Finding the pressure that gives TaSi (P6_3/mmc) a chosen density

At what pressure does the density of TaSi (P6_3/mmc) come to 8.370 g/cm³, give or take 0.010 g/cm³? This search answers the question with optB88-vdW calculations run in SIESTA. Runs are available at 0, 1.5, 3 and 4.5 GPa and at no other settings.

Starting at 0 GPa, we get a result of 8.264 g/cm³.

The value obtained so far is too low. Since pressure raises the density, the next run uses 1.5 GPa, which gives 8.366 g/cm³.

The result is close enough to the target of 8.370 g/cm³, and no further runs are needed.